At what biaxial strain in the (001) plane does the strain normal to the plane of Zn2Si (antifluorite) come to 1.4 %, within 0.2 %? To find out, we ran PET-MAD-S 1.6 calculations in UPET at several settings. Runs are only possible at the following settings: -2, -1, +1 and +2 %.

The first run, at +1 %, gives -1.2 %. Our current value is too low. Physics points the way here: a crystal that is stretched in a plane usually gets thinner across it. Following that, we moved to -2 % and obtained 2.5 %. From a straight line through the previous two points, the target should lie at roughly -1.1 %. Running at the nearest setting, -1 %, gives 1.3 %. This lies within the tolerance of the target, so the search ends here, after three runs.